Among 10 point defects in crystals that contain boron, we search for one whose maximum gap near the Fermi level equals 1.36 eV to within 0.10 eV. Each candidate is calculated in turn with r2SCAN+D3(BJ)-ATM in the unnamed code. Each candidate's change in volume per atom is known from earlier calculations. These values are shown below.

```json
[
  {"candidate": "InAg2BSe4", "crystal structure": "I-4", "defect": "Bi-doped, cell of 32 atoms", "change in volume (%)": 1.5},
  {"candidate": "SrB2C2", "crystal structure": "I4/mcm", "defect": "Ga-doped, cell of 40 atoms", "change in volume (%)": 3.1},
  {"candidate": "Ba3BPO3", "crystal structure": "P6_3/mmc", "defect": "Si-doped, cell of 48 atoms", "change in volume (%)": 0.4},
  {"candidate": "Sr3BPO3", "crystal structure": "P6_3/mmc", "defect": "12.5% S", "change in volume (%)": -0.1},
  {"candidate": "BP", "crystal structure": "wurtzite", "defect": "Sb-doped, cell of 72 atoms", "change in volume (%)": 1.3},
  {"candidate": "CuBC4N4", "crystal structure": "P-43m", "defect": "Cd-doped, cell of 40 atoms", "change in volume (%)": 4.1},
  {"candidate": "AlCu2BS4", "crystal structure": "I-4", "defect": "Sn-doped, cell of 32 atoms", "change in volume (%)": 2.9},
  {"candidate": "BSb", "crystal structure": "zinc blende", "defect": "Si-doped, cell of 32 atoms", "change in volume (%)": 2.7},
  {"candidate": "MgB4", "crystal structure": "Pnma", "defect": "Ge-doped, cell of 40 atoms", "change in volume (%)": 4.2},
  {"candidate": "KZn2BBr2O3", "crystal structure": "R32", "defect": "Cd-doped, cell of 63 atoms", "change in volume (%)": 1.0}
]
```

Earlier results give a useful pointer here: among point defects in crystals that contain boron, those with a larger change in volume per atom tend, in most cases, to have a smaller maximum gap near the Fermi level.

We begin with Sn-doped AlCu2BS4, for which the calculation gives 0.79 eV. Since the value is too low, we move to a crystal with a smaller change in volume per atom, namely Si-doped BSb at 2.7 %. Its result is 0.49 eV. Against the guiding tendency, Si-doped BSb ends up further from the target, a reminder that the change in volume per atom is not all that counts. We carry on. Since the value is too low, we move to a crystal with a smaller change in volume per atom, namely Bi-doped InAg2BSe4 at 1.5 %. Its result is 0.36 eV. The result for Bi-doped InAg2BSe4 moved away from the target, against the rule of thumb, so the change in volume per atom is evidently not all that matters. The search continues. Since the value is too low, we move to a crystal with a smaller change in volume per atom, namely Si-doped Ba3BPO3 at 0.4 %. Its result is 1.33 eV. The search thus ends with this crystal, which matches the target of 1.36 eV within the tolerance. In total it took four runs.